Finding the pressure that gives LiBO2 (P2_1/c) a wanted lattice parameter b

We want to find the pressure at which the lattice parameter b of LiBO2 (P2_1/c) reaches 4.332 Å, within 0.002 Å. To answer this, we run calculations with PBEsol in ABINIT 10.8.3. Our runs are limited to the settings 0, 2, 4 and 6 GPa.

We begin with a run at 6 GPa, which gives 4.317 Å. The current value is too low, and pressure usually shortens the lattice parameters. The next setting is therefore 2 GPa. It returns 4.345 Å. We fit a straight line to the last two runs and find the target at roughly 3.9 GPa. Running at 4 GPa, the nearest available setting, gives 4.332 Å. This lies within the tolerance of the target, so the search ends after three runs.